To find a crystal with a maximum zone-centre phonon frequency without LO shift of 473.11 cm⁻¹, within 30.00 cm⁻¹, candidates from a set of 12 crystals of space group P2_1/c are calculated one by one. The calculations use PBE in VASP 6.6.1. The table below lists the volume per atom of each candidate, taken from earlier calculations.

| candidate | volume per atom (Å³) |
|---|---|
| HfGeO4 | 11.2 |
| HgSb4 | 34.5 |
| GeS2O6 | 13.7 |
| SrMgTe4 | 35.0 |
| Y2ZrCdO6 | 14.1 |
| LaAgTeSe | 27.1 |
| CdSb4 | 34.0 |
| RuSb4 | 25.8 |
| TiGeO4 | 10.2 |
| HfSe2 | 23.6 |
| Mg3N2O8 | 10.9 |
| AgP2 | 19.3 |

Within crystals of space group P2_1/c, previous results show an opposite trend between the two properties: as the volume per atom increases, the maximum zone-centre phonon frequency without LO shift mostly decreases. The next candidate is chosen with this in mind. The search begins with HfGeO4, which gives 773.28 cm⁻¹. The last result is too high, so a crystal with a larger volume per atom is next: HfSe2, whose volume per atom is 23.6 Å³. It gives 235.70 cm⁻¹. Drawing a straight line through the last two points gives a volume per atom of roughly 18.1 Å³ for the target, and the nearest remaining candidate, AgP2 (19.3 Å³), yields 454.18 cm⁻¹. This crystal meets the target of 473.11 cm⁻¹, which ends the search.